For SiCO4 (C2), I'm looking for the pressure that gives a density of 2.403 g/cm³ ± 0.030 g/cm³, using PBEsol in VASP 6.6.1. Calculations were possible at 0, 2.5, 5 and 7.5 GPa, and at no other settings.

First run at 0 GPa: 2.138 g/cm³.

The value so far is too low. Since pressure raises the density, the next run goes to 5 GPa, which gives 2.495 g/cm³.

Target is somewhere between 0 GPa and 5 GPa. Next run at 2.5 GPa: 2.345 g/cm³.

Between 2.5 GPa and 5 GPa there is no other setting, and the target of 2.403 g/cm³ sits between their results. Neither is within the tolerance. The nearer one is 2.5 GPa, giving 2.345 g/cm³. Drawing a straight line between the two gives about 3.5 GPa for the target.